Screening crystals that contain hafnium by mean nearest-neighbour distance

Which of 12 crystals that contain hafnium has a mean nearest-neighbour distance of 2.0465 Å, within 0.0300 Å? We calculate the mean nearest-neighbour distance for one candidate at a time, with PET-OMat-S in UPET.

We already know the mean atomic mass for each candidate:

| candidate | mean atomic mass (u) |
|---|---|
| HfIn (CsCl type) | 146.66 |
| ZrHf2WN4 (P2/m) | 86.01 |
| HfW2SnN4O4 (Cm) | 65.41 |
| HfTa2W2MoC6 (Pm) | 89.67 |
| HfTaNb2N4 (P3m1) | 75.16 |
| ZrHfTi2Si8 (Amm2) | 49.18 |
| Hf3Si3N8 (Imm2) | 52.27 |
| HfTiCrN3 (I4mm) | 53.40 |
| ZrHfFe4 (P-6m2) | 82.18 |
| ZrHfO4 (P2_12_12) | 55.62 |
| Hf2NbN3 (P-3m1) | 81.98 |
| Na2HfCoO4 (C2/m) | 43.42 |

Earlier results for crystals that contain hafnium show that those with a higher mean atomic mass mostly have a larger mean nearest-neighbour distance. We use this to guide the choice. We start with Hf2NbN3. The result is 2.2306 Å. Above the target. Next comes HfTaNb2N4, with a lower mean atomic mass of 75.16 u. It gives 2.2219 Å. Too high. ZrHfO4 has a lower mean atomic mass, 55.62 u. Its result is 2.0534 Å. This is the crystal we are looking for, so the search ends.